# Screening films with (11-20) faces for a target ionisation energy

Calculations with HSE06+D3(BJ) in VASP 6.6.1 are run on 15 films with (11-20) faces in turn. The aim is an ionisation energy of 6.305 eV. The tolerance is 0.100 eV. PBE was used for an earlier relaxation of the crystal structures. Earlier calculations provide the starting data. The table lists the band gap for each candidate.

| candidate | crystal structure | film | band gap (eV) |
|---|---|---|---|
| CuCl(11-20) | wurtzite | 7.6 Å | 3.12 |
| In3As2P(11-20) | P3m1 | 8.6 Å | 1.56 |
| In2SbAs(11-20) | R3m | 9.1 Å | 1.21 |
| Al2GaAsP2(11-20) | P3m1 | 7.9 Å | 1.94 |
| Al3SbAsP(11-20) | P3m1 | 6.2 Å | 0.71 |
| AlInS3(11-20) | R3c | 12.7 Å | 2.45 |
| RbKH2(11-20) | R-3m | 4.1 Å | 3.29 |
| Sr2AgAuBi2(11-20) | P-6m2 | 4.9 Å | 1.06 |
| Cd2SeS(11-20) | P3m1 | 6.4 Å | 2.77 |
| Ga2SiTe(11-20) | P3m1 | 8.3 Å | 1.42 |
| ZnCd2S3(11-20) | P3m1 | 4.1 Å | 3.31 |
| AlGa2SbAs2(11-20) | P3m1 | 8.3 Å | 1.54 |
| MgZnO2(11-20) | P3m1 | 8.2 Å | 3.70 |
| Al2AsP(11-20) | R3m | 7.9 Å | 1.96 |
| GaAgSbCl(11-20) | R3m | 8.7 Å | 2.14 |

The choice of candidates is guided by earlier results for films with (11-20) faces. In these, the ionisation energy is mostly higher when the band gap is larger.

1. The first candidate is MgZnO2(11-20). Its ionisation energy comes out as 6.875 eV.
2. Since the value is too high, the next crystal needs a smaller band gap. CuCl(11-20) has a band gap of 3.12 eV. Its calculated value is 6.299 eV.

This crystal is the one that was looked for. The search ends here.